# Matching a target surface energy within films that contain manganese

Aim: find which of 10 films that contain manganese has a surface energy of 1.123 J/m², within 0.020 J/m². The surface energy is calculated with CHGNet 0.3.0 in the chgnet package, one candidate at a time. For each candidate, earlier calculations provide the mean nearest-neighbour distance. These values are listed below.

<table>
<tr><th>candidate</th><th>crystal structure</th><th>film</th><th>mean nearest-neighbour distance (Å)</th></tr>
<tr><td>MnGaGe(001)</td><td>P4/nmm</td><td>5.9 Å</td><td>2.527</td></tr>
<tr><td>Mn2CoNi(110)</td><td>P4/mmm</td><td>4.0 Å</td><td>2.395</td></tr>
<tr><td>MnAlNi2(110)</td><td>Heusler</td><td>8.1 Å</td><td>2.438</td></tr>
<tr><td>Mn2AlAs(100)</td><td>P2_1</td><td>4.7 Å</td><td>2.438</td></tr>
<tr><td>Mn3Sn(0001)</td><td>P6_3/mmc</td><td>8.6 Å</td><td>2.676</td></tr>
<tr><td>MnNi2Ge(110)</td><td>Heusler</td><td>6.2 Å</td><td>2.444</td></tr>
<tr><td>CaMnSn(100)</td><td>P4/nmm</td><td>4.4 Å</td><td>2.844</td></tr>
<tr><td>MnRh2Ge(110)</td><td>Heusler</td><td>4.3 Å</td><td>2.515</td></tr>
<tr><td>MnGa(110)</td><td>P4/mmm</td><td>5.8 Å</td><td>2.632</td></tr>
<tr><td>MnCuAs(010)</td><td>Pnma</td><td>3.7 Å</td><td>2.465</td></tr>
</table>

For films that contain manganese, earlier results link mean nearest-neighbour distance and surface energy. A larger mean nearest-neighbour distance mostly comes with a lower surface energy. The choice below follows this.

1. The first candidate, MnGaGe(001), gives 0.180 J/m².
2. Below the target. Next candidate: MnAlNi2(110), with a smaller mean nearest-neighbour distance of 2.438 Å. Result: 1.142 J/m².

This crystal meets the target. The search is complete.